For SrGe2PbO6 (P4/mmm), the strain along [001] under uniaxial stress is varied until the volume per atom equals 11.72 Å³ within 0.01 Å³. Each run uses PBEsol in CP2K 2026.2. The available settings are restricted to 0, +0.75, +1.5 and +2.25 %.

At 0 %, the first calculation yields 11.68 Å³.

With the result too low, the search turns to the side indicated by physics: stretching a crystal usually gives it more volume. Accordingly, +0.75 % is run next and returns 11.72 Å³. The value is within the tolerance. The search ends.